The task was to find which of 11 crystals that contain indium had a band gap of 0.898 eV, within 0.100 eV. The band gap was calculated with HSE06 in VASP for one candidate at a time. The geometries came from an earlier relaxation with r2SCAN.

The known mean atomic mass of each candidate is given below.

| candidate | mean atomic mass (u) |
|---|---|
| GaIn3Te2S2 (F222) | 91.7 |
| In2O3 (Pbcn) | 55.5 |
| In3AsN2 (I-4m2) | 74.6 |
| In2O3 (R-3c) | 55.5 |
| InAs (rock salt) | 94.9 |
| Al3InAs2P2 (P1) | 50.9 |
| Rb2InCuCl6 (Fm-3m) | 56.2 |
| Ba2InBiO6 (Fm-3m) | 69.4 |
| In2HgTe4 (Aem2) | 134.4 |
| GaIn2As2N (I-4m2) | 77.2 |
| Al2GaInP4 (Amm2) | 45.3 |

Previous results for crystals that contain indium pointed to a smaller band gap in those with a higher mean atomic mass, and this served as the guide for the search.

The calculation for the first candidate, Al3InAs2P2, gave 2.153 eV.

With the result too high, we chose GaIn2As2N, whose mean atomic mass of 77.2 u was higher. Its calculation gave 0.000 eV.

A linear estimate from the last two results placed the target near a mean atomic mass of 66.2 u. The closest remaining candidate was Ba2InBiO6 (69.4 u), which gave 0.842 eV.

With this result close enough to 0.898 eV, the search among the crystals was complete.